We want to know at which biaxial strain in the (001) plane the density of In5As3N2 (C2) comes to 5.917 g/cm³, allowing 0.005 g/cm³ either way. LAK calculations in VASP will tell us. The settings you can choose from are -1.5, -1, -0.5 and 0 %, and nothing in between can be run.

Starting at 0 %, we obtain 5.850 g/cm³.
The current value is too low. We know that stretching a crystal usually lowers its density. That points to -1 % as the next setting, and it gives 5.915 g/cm³.
That meets the target of 5.917 g/cm³ within the tolerance, and the search ends.